### Finding the share of Si replaced by Ge that gives SiO2 (P4_12_12) the wanted formation energy

We're searching for the share of Si replaced by Ge that gives SiO2 (P4_12_12) a formation energy of −2.15 eV/atom, plus or minus 0.06 eV/atom, by running PBE in GPAW 26.7.0 at several settings. The set of possible runs is limited to 0, 25, 50, 75 and 100 %.

We start at 75 % and get −1.84 eV/atom.

That's over the target, and a single run doesn't show the direction. So we try 25 %, and that gives −2.40 eV/atom.

If we draw a straight line through the last two runs, it reaches the target at about 47 %. The nearest setting we can use is 50 %, and that gives −2.11 eV/atom.

That meets the target of −2.15 eV/atom within the tolerance. The search took three runs in total.